The task: find, among 15 crystals of space group R-3m that contain nitrogen, a crystal whose maximum zone-centre phonon frequency without LO shift is 716 cm⁻¹, within 10 cm⁻¹. Each candidate gets its own PET-MAD-S 1.6+D3(BJ) calculation in UPET. From earlier calculations, each candidate has the following mean nearest-neighbour distance:

| candidate | mean nearest-neighbour distance (Å) |
|---|---|
| YAlN2 | 2.19 |
| SiGe5N8 | 1.89 |
| Si3C3N8 | 1.62 |
| B4PN3 | 1.51 |
| ScAl2InN4 | 2.11 |
| Sc2Al2InN5 | 2.14 |
| ScInN2 | 2.26 |
| Li5NCl2 | 2.17 |
| V3Al3N8 | 1.86 |
| Zr3Si3N8 | 1.97 |
| YSc2InN4 | 2.29 |
| InAlN2 | 2.13 |
| GaAlN2 | 2.04 |
| ZnGeN2 | 2.07 |
| ScAlN2 | 2.10 |

Earlier results for crystals of space group R-3m that contain nitrogen show that those with a larger mean nearest-neighbour distance mostly have a lower maximum zone-centre phonon frequency without LO shift. We use this to guide the choice.

We start with Sc2Al2InN5, whose maximum zone-centre phonon frequency without LO shift comes out at 737 cm⁻¹.

The value is too high. Next comes YAlN2, whose mean nearest-neighbour distance of 2.19 Å is larger, and it gives 681 cm⁻¹.

A straight line through the last two results puts the target at a mean nearest-neighbour distance of about 2.16 Å. Of the candidates left, Li5NCl2 comes nearest (2.17 Å), and it gives 712 cm⁻¹.

This is the crystal we are looking for, so the search stops here.